For 10 crystals of space group C2/m, the aim was to find one with a minimum direct gap of 4.429 eV, within 0.100 eV. The minimum direct gap was obtained one candidate at a time, with PBEsol in Quantum ESPRESSO. The formation energy of each candidate is known from earlier calculations and is listed below.

| candidate | formation energy (eV/atom) |
|---|---|
| Sc6AlInN8 | -1.66 |
| TaGaO4 | -2.52 |
| Sc4AlInN6 | -1.53 |
| ScGaCu2O4 | -1.87 |
| TiO2 | -3.16 |
| Ba3Ta4Pb3S16 | -1.07 |
| LaAlCu2O4 | -2.04 |
| K2BiSbS4 | -0.78 |
| YGaInN3 | -0.55 |
| Mg2Ge3O8 | -2.11 |

Among crystals of space group C2/m, earlier results indicate that the minimum direct gap is mostly smaller where the formation energy is higher. This served as a guide in the search.

1. A value of 1.449 eV was obtained for K2BiSbS4, the first candidate.
2. Too low a result was obtained, and the next candidate, TaGaO4, was picked for its lower formation energy of -2.52 eV/atom. Its result is 4.391 eV.

The tolerance is met, so this is the crystal that was being looked for.